This search fixes the biaxial strain in the (001) plane for which Ti2CoNiGe2 (Pmn2_1) reaches a volume per atom of 13.970 Å³, give or take 0.030 Å³. Calculations: PBE, VASP. We can run the calculations only at -1.2, 0, +1.2 and +2.4 %.

We begin with −1.2 %, which yields 13.768 Å³. We know that stretching a crystal usually gives it more volume. With the value too low, the next setting is +1.2 %, and it returns 14.149 Å³. Drawing a straight line through the last two points puts the target near +0.1 %. At 0 %, the nearest option, we obtain 13.956 Å³. The run at 0 % gives 13.956 Å³, which meets the target of 13.970 Å³. The search takes three runs.